**A screen of crystals that contain tin for a given bulk modulus**

Which of 9 crystals that contain tin has a bulk modulus of 89.62 GPa, within 4.00 GPa? We calculate the bulk modulus for one candidate at a time, with PBEsol in the unnamed plane-wave code. Earlier calculations give the volume per atom of each candidate. The table below lists them.

| candidate | structure | volume per atom (Å³) |
|---|---|---|
| Ge3Sn3Te3Se2S | Cm | 25.984 |
| Si7Sn | Pm | 21.548 |
| Si2Ge3SnN8 | C2 | 11.280 |
| Ge2SnN4 | P2_1/m | 13.737 |
| MgIn2SnN4 | Pm | 14.755 |
| CdCu2SnSe2S2 | Fmm2 | 22.281 |
| Sn5PbS6 | C2/m | 23.971 |
| NiCuAg2Sn4 | C2/m | 19.801 |
| ZrNbSn2O6 | R3m | 13.986 |

Earlier results hold a useful hint for crystals that contain tin. Those with a larger volume per atom tend to have a lower bulk modulus. So the volume per atom guides the search.

1. Our first choice is Si7Sn. The calculated bulk modulus is 83.43 GPa.
2. The result is too low. A crystal with a smaller volume per atom should help. We choose NiCuAg2Sn4, at 19.801 Å³, and get 88.20 GPa.

This is the crystal we want. It took two runs to find it.